The target is a density of 4.048 g/cm³ for KLaMg2O4 (P4/mmm), within 0.020 g/cm³. The setting to vary is biaxial strain in the (001) plane. Each run uses PBEsol in VASP. The settings at which a calculation may be performed are restricted to -3, -1.5, 0, +1.5 and +3 %.

The first run is at 0 %. It gives 4.162 g/cm³. So far the result was too high. It is known that stretching a crystal usually lowers its density. That pointed to +3 % as the next setting. The run gave 3.962 g/cm³. Draw a straight line through the last two results. It meets the target near +1.7 %. The closest setting is +1.5 %, which gives 4.061 g/cm³. This is within the tolerance. The search ends here.